Here we search for one setting. What thickness of a film with (0001) faces brings the electron affinity of Al2O3 (R-3c) to 1.84 eV? We accept any result within 0.02 eV. The runs use GPAW with PBE+D3. All structures had already been relaxed with PBE. The calculations here used those structures. The available settings are 4.4, 8.7, 13.1 and 17.5 Å. No values in between can be computed here.

The first run is at 13.1 Å. It gives 1.75 eV. The result lies below the target. One run gives no direction, so we test 17.5 Å. That gives 1.72 eV. Wrong direction. The next run is on the other side, at 8.7 Å. There the value is 1.84 eV. The result lies within the tolerance. The search is over after three runs.